This section determines the pressure required for Te (P3_121) to reach a change in volume per atom of -6.938 % within 0.200 %. All runs were performed in VASP 6.6.1 at the r2SCAN+D3(BJ) level. Runs can be carried out at 0.5, 1, 1.5 and 2 GPa and at no other settings.

The first run, at 1 GPa, gave -4.095 %. Being above the target, this value calls for a second run to show which way to go. At 1.5 GPa, -5.654 % was obtained. A straight line through the last two runs reaches the target at about 1.91 GPa. The nearest available setting, 2 GPa, gave -7.014 %. With this result inside the tolerance, the search was concluded after three runs.

The sequence of runs is reproduced in the table that follows.

| pressure (GPa) | change in volume (%) |
|---|---|
| 1 | -4.095 |
| 1.5 | -5.654 |
| 2 | -7.014 |